**A target degree of spin polarisation near the Fermi level among crystals of three elements**

The aim is to find, among 16 crystals of three elements, one with a degree of spin polarisation near the Fermi level of 34.3 %, within 4.0 %. Candidates are calculated one after another with r2SCAN in VASP.

The mean nearest-neighbour distance of each candidate is known from earlier calculations:

\begin{tabular}{lrr}
\hline
candidate & structure & mean nearest-neighbour distance (Å) \\
\hline
CoCuPt & I4mm & 2.558 \\
GaFe2Pt & F-43m & 2.581 \\
Ca2Cr2O5 & P4/mmm & 2.053 \\
CrPbO3 & cubic perovskite & 2.087 \\
Fe3Co3Pt2 & P-4m2 & 2.578 \\
NbCo2Pt & P4/mmm & 2.632 \\
MnHgSi & half-Heusler & 2.703 \\
Al4Co2Pt & Cm & 2.483 \\
Fe4Co3Ni & Cmmm & 2.455 \\
Mn5FeSi2 & Amm2 & 2.522 \\
Fe3NiN & Pm-3m & 2.043 \\
MnPtGe & P4\_2/mmc & 2.595 \\
AlFe2W & Heusler & 2.520 \\
KCoF3 & cubic perovskite & 2.184 \\
Mn2CoPd & P4/mmm & 2.552 \\
Co6NiPt & Pmm2 & 2.461 \\
\hline
\end{tabular}

For crystals of three elements, earlier results show that the degree of spin polarisation near the Fermi level is mostly lower where the mean nearest-neighbour distance is larger. This helps in choosing which candidate to try.

The search starts with CrPbO3, which gives 99.9 %. The result is above the target. A crystal with a larger mean nearest-neighbour distance is next, Mn5FeSi2 at 2.522 Å, and it gives 34.8 %. That settles it: this is the crystal that was looked for.